### Finding the pressure that gives Hf2SN2 (P-3m1) a chosen volume per atom

Using PET-OMAD-S in UPET, I searched for the pressure at which Hf2SN2 (P-3m1) has a volume per atom of 13.91 Å³, with a tolerance of 0.04 Å³. The calculations were limited to the settings 0, 3, 6, 9 and 12 GPa. Any answer therefore refers to one of these values rather than to a point in between.

At 6 GPa, the first calculation gives 13.46 Å³. It is known that pressure lowers the volume per atom. As the result up to this point was too low, this pointed towards 0 GPa, which gave 13.91 Å³. As this falls within the tolerance, no further runs were needed.